The question was at which biaxial strain in the (001) plane the volume per atom of Al5B2P7 (Imm2) comes to 17.12 Å³, within 0.04 Å³. We answered it with PET-OMat-S+D3(BJ) calculations in UPET. Only the settings -1.5, 0, +1.5 and +3 % can be computed.

The first run, at +1.5 %, gave 17.72 Å³. So far the result is too high. It is known that stretching a crystal usually gives it more volume. The search therefore moves to 0 %. There the value is 17.42 Å³.

From the last two runs, a linear estimate puts the target at about -1.5 %. The run at the nearest setting, -1.5 %, yielded 17.12 Å³. This lies within the tolerance of the target value. No further runs are needed.